Which strain along [0001] under uniaxial stress gives SiGeSn (P3m1) a mean nearest-neighbour distance of 2.545 Å, within 0.001 Å? To find out, we ran GFN1-xTB calculations in tblite at several settings. The calculations are restricted to the following settings: -2.4, -1.2, 0, +1.2 and +2.4 %.

The first run, at 0 %, gives 2.533 Å. Because stretching a crystal usually moves its atoms apart, a result that is too low tells us which side of the range to try next. We therefore choose +2.4 % and obtain 2.545 Å. This lies within the tolerance, which completes the search.